**TaNbN (P31m): the share of Nb replaced by Zr that gives a chosen mean nearest-neighbour distance**

This search looks for the share of Nb replaced by Zr that gives TaNbN (P31m) a mean nearest-neighbour distance of 2.184 Å, within 0.002 Å. All runs use MACE-MPA-0 in MACE. The choice is limited to 0, 33.3, 66.7 and 100 %. Runs at other settings are not possible.

The search starts at 100 %, which gives 2.200 Å. An extreme setting was used for the first run. The value it gave was too high. The search can only move one way from there. 66.7 % came next. It gave 2.184 Å. This is within the tolerance. The search ends here.